Calculations with HSE06@PBE in GPAW locate the share of S replaced by Se at which the band gap of ZrS2 (single layer) comes to 1.349 eV, accepting a deviation of 0.030 eV. A relaxation with PBE provides the crystal structures used here. We compute this quantity only at 0, 25, 50, 75 and 100 %.

The search begins at 25 %, which yields 1.770 eV. This lies above the target, and one point cannot show how the value changes, so a second run follows at 50 %. It gives 1.478 eV. Since the step points in the right direction but is too small, the next run is at 75 %. It yields 1.427 eV. Moving further, to 100 %, gives 1.351 eV, as the previous step went the right way but stopped short of the target. The result meets the tolerance, and no further runs are needed.